Screening crystals that contain selenium for a specified minimum direct gap

The task is to find, among 13 crystals that contain selenium, a crystal with a minimum direct gap of 1.24 eV within 0.04 eV. We use LDA in GPAW 26.7.0 and treat the candidates one by one. The crystal structures used here come from an earlier relaxation with r2SCAN.

The table below gives the known mean atomic mass of each candidate.

| candidate | mean atomic mass (u) |
|---|---|
| FeAsSe (P2_1/c) | 69.9 |
| TiZnCu2Se4 (I-42m) | 69.5 |
| Cd4TeSeS2 (Cm) | 90.0 |
| Ag2Se (Cmcm) | 98.2 |
| YAgSe2 (P2_12_12_1) | 88.7 |
| ZrSe2 (P2_1/c) | 83.1 |
| InTlSe2 (I4/mcm) | 119.3 |
| Al3GaSe6 (Cm) | 62.4 |
| Al2Se2S (Cm) | 48.8 |
| BaHgGeSe4 (Ama2) | 103.8 |
| Pb3Te2Se (P-3m1) | 159.3 |
| Zn5PbSe3S3 (Cm) | 72.3 |
| MgSe (zinc blende) | 51.6 |

The choice of the next candidate follows a trend seen in earlier results for crystals that contain selenium: a higher mean atomic mass mostly comes with a smaller minimum direct gap. The first candidate is Al3GaSe6, and its minimum direct gap comes out as 0.91 eV. Too low a value calls for a lower mean atomic mass. With 48.8 u, Al2Se2S fits, and its calculation yields 1.27 eV. This crystal matches the target 1.24 eV and ends the search after two runs.